**Search for a target band gap among crystals of space group Amm2**

The search seeks, among 13 crystals of space group Amm2, one with a band gap of 0.407 eV to within 0.100 eV, calculating each candidate in turn with r2SCAN in the unnamed plane-wave code. Earlier calculations give the following mean nearest-neighbour distances for the candidates.

```
candidate   mean nearest-neighbour distance (Å)
TaNb2VO10                                  1.81
AlIn3P3N                                   2.28
NbWSi2Ge2                                  2.67
BaSrTe4O12                                 2.00
Zn4TeSe2S                                  2.42
ZrSiGe2O8                                  1.85
Al3CoNiCu                                  2.40
Y2AlRe2Sb                                  2.73
In4As3P                                    2.60
Hf2SnPbO6                                  2.07
AlGa2InSb4                                 2.68
Mn3Al2Re                                   2.45
In4AsP3                                    2.57
```

Earlier results for crystals of space group Amm2 show that those with a larger mean nearest-neighbour distance mostly have a smaller band gap, which guides the choice of candidates.

Starting with Hf2SnPbO6, the result is 2.713 eV. The value is too high. AlGa2InSb4 is calculated next, because its mean nearest-neighbour distance of 2.68 Å is larger. The result is 0.411 eV. This meets the target of 0.407 eV within the tolerance, so the crystal is the one looked for.